Calculations with Stillinger-Weber in LAMMPS 22 Jul 2025 tell us at which share of Se replaced by S the lattice parameter a of CdSe (zinc blende) equals 6.05 Å within 0.01 Å. Only the settings 0, 33.3, 66.7, 83.3 and 100 % are available for a run, and the search stays within them.

At 33.3 %, the first calculation yields 5.98 Å. The value is too low, but one run cannot tell us the direction. So we try 83.3 % and obtain 5.87 Å. A linear estimate gives about 1 %. Since 0 % is the nearest available setting, we run it and get 6.05 Å. That is close enough to the target of 6.05 Å, and the search ends here.